For CdTe (zinc blende), at which pressure does the minimum direct gap come to 0.99 eV within 0.01 eV? This is settled by PBE calculations in Elk 10.4.9. These runs used structures relaxed previously with PBEsol. The set-up allows 0, 1, 2 and 4 GPa only, so any answer has to come from one of these.

A first calculation at 0 GPa comes out at 0.75 eV. As the opening run used the end-most setting and the result was too low, the search can only go one way from here. 2 GPa gave 0.88 eV.

By a linear estimate the target sits at about 3.7 GPa, so the next run is at the nearest available setting, 4 GPa. Result: 0.99 eV. This meets the target of 0.99 eV to within the tolerance, and the search ends.